Calculations with PET-OMAD-S in UPET serve to locate the strain along [0001] under uniaxial stress at which SiGe3 (P-3m1) reaches a volume per atom of 22.177 Å³, within 0.020 Å³. The available settings were limited to -0.8, 0, +0.8 and +1.6 %.

Starting at 0 %, the calculation gives 21.967 Å³.
With the value too low, the choice of the next setting follows from the fact that stretching a crystal usually gives it more volume. It is +1.6 %, with a result of 22.191 Å³.
Here the target of 22.177 Å³ is met within the tolerance, after two runs in total.